Goal: find the share of Ca replaced by Zn that brings the density of CaO (rock salt) to 5.925 g/cm³, give or take 0.200 g/cm³. Method: PBEsol, code: VASP 6.6.1. Calculations can be done at 0, 25, 50, 75 and 100 %, and at no other setting.

Starting point: 0 %, which gives 3.419 g/cm³.

Because the first run already used an extreme setting and its value was too low, the search can only move in one direction. We tried 50 % next, which gives 4.859 g/cm³.

We moved in the right direction, just not far enough. The next run is at 75 %, further on, and gives 5.798 g/cm³.

The result lies within the tolerance, and we stop the search at this point.